## Search over biaxial strain in the (010) plane for a target Fermi velocity in TiTaSi2 (Cmmm)

Sought here is the biaxial strain in the (010) plane that gives TiTaSi2 (Cmmm) a Fermi velocity of 4.579 ×10⁵ m/s within 0.006 ×10⁵ m/s. The values come from PBE in ABINIT 10.8.3. Relaxation of the structures had been done with LDA ahead of these runs. Sampling is restricted to -0.8, 0, +0.8 and +1.6 %, with nothing in between.

With 0 % as the starting point, the value is 4.621 ×10⁵ m/s. One point cannot show which way lowers the value, so a second run is made at -0.8 %: 4.665 ×10⁵ m/s. A straight line through the last two runs reaches the target at about +0.76 %. The nearest available setting, +0.8 %, gives 4.581 ×10⁵ m/s. That meets the target of 4.579 ×10⁵ m/s: +0.8 %, with 4.581 ×10⁵ m/s, after three runs.

Below, the runs appear in the sequence in which they were carried out.

```
strain (%)  mean Fermi velocity (×10⁵ m/s)
0                                    4.621
-0.8                                 4.665
0.8                                  4.581
```